The question is which strain along [100] under uniaxial stress brings the volume per atom of InAlN2 (P-4m2) to 13.24 Å³, within 0.01 Å³. Calculations with optB88-vdW in CP2K 2026.2 answer it. Runs are possible only at 0, +1, +2 and +3 %.

The search starts at 0 %. The result is 13.13 Å³. So far the result is too low. Since stretching a crystal usually gives it more volume, the next setting is +1 %. It gave 13.19 Å³. The linear estimate from the last two runs is about +1.8 %. The closest setting on offer is +2 %. The result is 13.25 Å³. This matches the target within the tolerance. The search ends here.